A target Young's modulus among crystals of space group Pm

Out of 10 crystals of space group Pm, one with a Young's modulus of 120 GPa is sought, within 8 GPa. Each candidate is calculated in turn with MACE-MPA-0 in MACE 0.3.16.

Known values of the volume per atom, from earlier calculations, are listed for each candidate below.

```
candidate        volume per atom (Å³)
Co2PtIrSi4                       13.3
Zn3CdSn2O8                       12.6
Ta4NbCr3C4                       12.5
AlGa5Sb3N3                       22.7
CoPt5Si2Ge                       14.5
NiCu3Au2Sn2                      15.9
NiPtIr2Si4                       14.2
MgCu7O8                          11.7
Mg5Cd2Hg3TeSeS8                  26.4
CoNiRu2Si4                       12.9
```

In crystals of space group Pm, as earlier results show, the Young's modulus mostly falls as the volume per atom rises: a larger volume per atom goes with a lower Young's modulus. This guides the search.

1. First comes Ta4NbCr3C4, with a Young's modulus of 244 GPa.
2. Since the value is too high, AlGa5Sb3N3 is chosen next for its larger volume per atom, 22.7 Å³. It gives 29 GPa.
3. Since the value is too low, NiCu3Au2Sn2 is chosen next for its smaller volume per atom, 15.9 Å³. It gives 67 GPa.
4. That is too low, so the next candidate has a smaller volume per atom: Co2PtIrSi4, with 13.3 Å³. It gives 225 GPa.
5. A straight line through the last two results reaches the target at a volume per atom near 15.0 Å³. Next is CoPt5Si2Ge, closest at 14.5 Å³, which gives 122 GPa.

This is the crystal the search was aiming for.